At which biaxial strain in the (001) plane does the mean nearest-neighbour distance of TaNbRu2 (P4/mmm) come to 2.7218 Å, within 0.0009 Å? This is found out here by a series of calculations with PBE, carried out in VASP. For this question, the settings at which runs can be carried out are -3.6, -2.4, -1.2 and 0 %, and no others.

First, the calculation is run at -2.4 %, giving 2.7165 Å. So far the result is too low. It is known that stretching a crystal usually moves its atoms apart. Accordingly, 0 % is tried next, and 2.7246 Å is obtained. A straight line through the last two runs reaches the target at about -0.8 %. The nearest setting available is -1.2 %, where 2.7199 Å is obtained. The search ends here without success. Between -1.2 % and 0 % there is no further setting, and the target of 2.7218 Å is passed somewhere between their results, yet both lie outside the tolerance. -1.2 % gives the nearest value, 2.7199 Å. Interpolating linearly, about -0.7 % would be needed.